At which strain along [0001] under uniaxial stress does the maximum zone-centre phonon frequency without LO shift of CrSi2 (P6_422) reach 479 cm⁻¹, within 2 cm⁻¹? I ran PET-OMat-S+D3(BJ) calculations in UPET to find out. The settings we could run are -1.2, 0, +1.2 and +2.4 %. Nothing in between was computed.

The first calculation, at 0 %, gives 489 cm⁻¹. That's too high, and one run doesn't show which way to go, so the next is at +1.2 %. It gives 480 cm⁻¹. Close enough to the target of 479 cm⁻¹. Done after two runs.